Runs with MACE-MPA-0 in MACE are used to locate the pressure at which the density of Mg4HfSiO8 (C2/m) equals 5.07 g/cm³, within 0.02 g/cm³. Settings that can be run are limited to 0, 4, 8, 12 and 16 GPa.

At 0 GPa the first run gives 4.64 g/cm³. So far the value is too low. The next run uses 8 GPa, chosen because pressure raises the density. It gives 4.88 g/cm³. A straight line through the last two runs reaches the target at about 14.3 GPa. Nearest available setting 16 GPa: 5.08 g/cm³. The target was 5.07 g/cm³, and this result is within tolerance. Done.